The ionisation energy of films with (110) faces that contain oxygen and the selection of a candidate

The question here is which of 12 films with (110) faces that contain oxygen has an ionisation energy of 5.09 eV, within 0.10 eV. The ionisation energy is calculated for one candidate at a time with PBE in VASP 6.6.1. The crystal structures had been relaxed beforehand with PBEsol.

Earlier calculations give the band gap of each candidate, as listed below.

```
candidate      crystal structure    film  band gap (eV)
HfTiO4(110)                 C2/m  10.9 Å          3.274
MgV2O6(110)                 C2/m  13.0 Å          2.226
Cu4SeO(110)                P-43m  13.2 Å          0.398
SiO2(110)                 C222_1  13.1 Å          1.734
ZrO2(110)               I4_1/amd   5.7 Å          3.945
NaAgO(110)          half-Heusler   5.9 Å          0.406
SiGeO4(110)               C222_1   5.0 Å          4.331
TaBO4(110)              I4_1/amd  13.2 Å          3.388
Mg2P2O7(110)                C2/m  15.0 Å          5.017
ScPO4(110)              I4_1/amd   9.3 Å          4.280
Sc2Si2O7(110)               C2/m   5.1 Å          3.757
TaBiO4(110)             I4_1/amd   7.9 Å          3.073
```

As earlier results for films with (110) faces that contain oxygen show, those with a larger band gap tend to have a higher ionisation energy, which serves as a guide in choosing candidates.

First, TaBO4(110) is calculated, giving an ionisation energy of 8.00 eV.

The result is too high, so the next candidate should have a smaller band gap: Cu4SeO(110), at 0.398 eV, which gives 5.07 eV.

This crystal is therefore the one that was sought.